At which biaxial strain in the (11-20) plane does the volume per atom of YScIn2N4 (P3m1) come to 15.1 Å³, within 0.1 Å³? This is determined with PBEsol in Quantum ESPRESSO. Calculations are available for -3, -1.5, 0, +1.5 and +3 % only.

The first calculation, at 0 %, results in 15.5 Å³.

So far the value is too high. -1.5 % is tried next, since stretching a crystal usually gives it more volume. It gives 15.3 Å³.

A linear estimate from the last two runs places the target at about -3.0 %, so the nearest available setting, -3 %, is used. It gives 15.1 Å³.

This is within the tolerance, and the search is ended.